Our target is a mean nearest-neighbour distance of 2.8703 Å for Ti3Sn (P6_3/mmc), with a tolerance of 0.0050 Å. The setting we vary is the shear strain between [11-20] and [0001], and each run uses PBEsol in VASP 6.6.1. Only the settings 0, +1.5, +3 and +4.5 % can be used for runs.

A first run at 0 % yields 2.8799 Å. The first run used the setting at one end of the available range, and its result was too high. That leaves only the settings on one side, so the workflow moves on to +1.5 %, which gives 2.8561 Å. Since 0 % and +1.5 % are neighbours and their results enclose 2.8703 Å without either being within the tolerance, no available setting satisfies the criterion. The closest result, 2.8799 Å, comes from 0 %. A straight line drawn between the two results meets the target at about +0.6 %.